At which biaxial strain in the (0001) plane does the in-plane stress of MoN (P6_3/mmc) reach -23.629 GPa, within 2.000 GPa? Calculations with PET-OMat-S in UPET answer this. Calculations are available only at the following settings: -3, -1.5, +1.5 and +3 %.

At +1.5 %, the result is 9.733 GPa. The value so far is too high. Since more stretching needs more tensile stress, the next run moves to -3 %, which gives -22.428 GPa. The result is close enough to the target of -23.629 GPa, and the search stops here.